At which biaxial strain in the (001) plane does the band gap of ZrHfO4 (Pc) come to 4.570 eV, within 0.009 eV? Calculations with r2SCAN, carried out in VASP, are used to answer this. All calculations use crystal structures that had previously been relaxed with PBEsol. Runs are possible at -1, -0.5, 0, +0.5 and +1 %, and at no intermediate or other setting.

The initial calculation at 0 % yields 4.478 eV. The value is too low, and with only one run the direction is undetermined. The second run, at -0.5 %, gives 4.522 eV.

Drawing a straight line through the last two points puts the target near -1.05 %. The next run is therefore made at -1 %, the nearest available setting, and gives 4.565 eV. This result is acceptable within the tolerance, which ends the search.